The minimum direct gap of crystals that contain molybdenum: a search for a target value

The task is to find a crystal with a minimum direct gap of 0.869 eV among 12 crystals that contain molybdenum. A result within 0.030 eV counts. We run r2SCAN+rVV10 in VASP, one candidate at a time.

The table below lists the volume per atom for each candidate. These values come from earlier calculations.

| candidate | structure | volume per atom (Å³) |
|---|---|---|
| Mo2TeSeS2 | P3m1 | 20.333 |
| WMo3S8 | P-6m2 | 18.060 |
| MoSn2Se3S3 | Cm | 23.715 |
| MoSeS | R3m | 19.239 |
| MoBr6 | Im-3m | 40.465 |
| WMoTeSe3 | P3m1 | 21.899 |
| MoSeS | P-6m2 | 19.323 |
| Mo4Se7S | Cm | 20.394 |
| MoS2 | R3m | 18.008 |
| MoO3 | Cmcm | 12.216 |
| MoS3 | Pnma | 24.385 |
| Mo2Te3Se | P3m1 | 24.422 |

We can use a trend seen in crystals that contain molybdenum. Those with a larger volume per atom mostly have a smaller minimum direct gap.

1. The first candidate is MoS2. Its minimum direct gap comes out at 1.800 eV.
2. Too high, so the next pick has a larger volume per atom. That is Mo2Te3Se, at 24.422 Å³, and it comes out at 0.847 eV.

That is our crystal. In total we made two runs.